## Pressure as a control parameter for the lattice parameter a of La2MgBiO6 (R-3)

The question addressed here is the pressure needed for the lattice parameter a of La2MgBiO6 (R-3) to reach 5.87 Å within 0.01 Å. It is answered by revPBE+D3(BJ) calculations run in CP2K 2026.2. Calculations are available only at 0, 4, 8 and 12 GPa.

At 0 GPa, the starting point, the value is 5.96 Å.

It is known that pressure usually shortens the lattice parameters. Given a result that is too high, the search continued with 4 GPa, which gave 5.91 Å.

From a linear estimate through the last two points, the target lies at about 7.2 GPa. The next run therefore uses 8 GPa and gives 5.86 Å.

This meets the target 5.87 Å within the tolerance, and no further run is needed.